Suppose an elastic constant C33 of 161.87 GPa is required, within 4.00 GPa. Which of 10 crystals that contain tin provides it? We calculate candidates one at a time, using UPET 0.3.1 with PET-OMat-S. For each candidate, the mean nearest-neighbour distance from earlier calculations is listed here.

| candidate | mean nearest-neighbour distance (Å) |
|---|---|
| Al2Sn (P6_222) | 3.0019 |
| GeSnC12 (R3m) | 1.6198 |
| Cu2AuSn (P-6m2) | 2.5745 |
| Ag2AuSn (P3m1) | 2.9225 |
| Zn2SnTe2Se (P-3m1) | 2.8759 |
| Si3GeSn2C4 (P3m1) | 2.0322 |
| CuAu2Sn (P3m1) | 2.7075 |
| Si5Sn3 (R3m) | 2.5194 |
| Mn2CoCuSn2 (P-6m2) | 2.5884 |
| Li6CoSn2 (P-62m) | 2.7668 |

Since earlier results for crystals that contain tin show that a larger mean nearest-neighbour distance mostly comes with a lower elastic constant C33, the mean nearest-neighbour distance serves as a guide. For GeSnC12, the first candidate, the result is 193.31 GPa. To bring the value down, Si3GeSn2C4 is calculated (mean nearest-neighbour distance 2.0322 Å, larger): 302.48 GPa. For Si3GeSn2C4, the outcome runs against the tendency, so mean nearest-neighbour distance does not account for everything. The search goes on. To bring the value down, Al2Sn is calculated (mean nearest-neighbour distance 3.0019 Å, larger): 83.74 GPa. A straight line through the last two results puts the target at a mean nearest-neighbour distance of about 2.6555 Å. Of the remaining candidates, CuAu2Sn (2.7075 Å) comes nearest and gives 154.04 GPa. By a straight line through the two latest results, the target lies near a mean nearest-neighbour distance of 2.6747 Å. Trying Mn2CoCuSn2 (2.5884 Å) gives 161.28 GPa. With this crystal the search ends after five runs.